Among 8 crystals that contain gallium, we looked for a crystal whose volume per atom came to 12.42 Å³, to within 0.70 Å³, running PBEsol in VASP for one candidate at a time.

What we knew going in was the mean atomic mass of each candidate, shown below.

| candidate | structure | mean atomic mass (u) |
|---|---|---|
| CaGa6 | Pm-3m | 65.49 |
| Al4GaIn7N12 | P3m1 | 47.89 |
| Al3GaHg2Se4 | Cm | 86.77 |
| Al3Ga2In3As6P2 | Pm | 67.27 |
| GaInP2 | Aem2 | 61.62 |
| AlGa3Te2Se2S2 | P1 | 71.34 |
| YSc2GaN4 | Cmmm | 38.07 |
| GaIn4Sb4As | Cm | 109.10 |

The choice was guided by earlier results for crystals that contain gallium, where those with a higher mean atomic mass mostly also had a larger volume per atom. We picked Al3GaHg2Se4 to start with, and it came out at 26.69 Å³. That was too high, so the next crystal had a lower mean atomic mass. It was Al4GaIn7N12, with 47.89 u, and it gave 13.39 Å³. The linear estimate from the last two results gave a mean atomic mass of about 45.05 u for the target. Nearest among the rest was YSc2GaN4, at 38.07 u, with a result of 11.57 Å³. So this is where the search ended. From the results so far and the rule we followed, the crystal we wanted should have had a mean atomic mass between 38.07 u and 47.89 u, but none of the untried candidates fell in that range. The closest we got was YSc2GaN4, at 11.57 Å³, and that was after three runs.